At which share of Na replaced by K does the density of NaMgSb (P4/nmm) reach 3.40 g/cm³, within 0.01 g/cm³? This is answered here by calculations with PBEsol in VASP 6.6.1. Calculations are available only at the following settings: 0, 25, 75 and 100 %.

At 75 %, the starting point, the result is 3.30 g/cm³. The value is below the target. One run alone does not show the direction, so we try 25 % next and obtain 3.40 g/cm³. That result is close enough to the target of 3.40 g/cm³, and no further runs are needed.